Which of 9 crystals of three elements has a density of 3.60 g/cm³, within 0.30 g/cm³? You calculate the density for one candidate at a time with PET-OMat-S+D3(BJ) in UPET.

You start from the known mean atomic masses of the candidates, listed below.

```
candidate,structure,mean atomic mass (u)
W2Se3S,Pmm2,106.11
Hg2BrN,R3m,123.77
NbRuBi,half-Heusler,134.32
SnPbCl6,R3,67.33
GaInS2,R3m,62.17
K3BiCl6,Fm-3m,53.90
ZnSnO2,P4mm,54.02
TiSiC2,P-4m2,24.99
Al4B3P7,Cm,25.51
```

We pick candidates with a simple rule that holds for crystals of three elements: a higher mean atomic mass usually comes with a higher density. The first candidate is W2Se3S, and its density comes out as 9.08 g/cm³. The result lies above the target. You move to a lower mean atomic mass and pick TiSiC2 (24.99 u), which yields 3.56 g/cm³. The value is close enough to 3.60 g/cm³, so this crystal is the answer.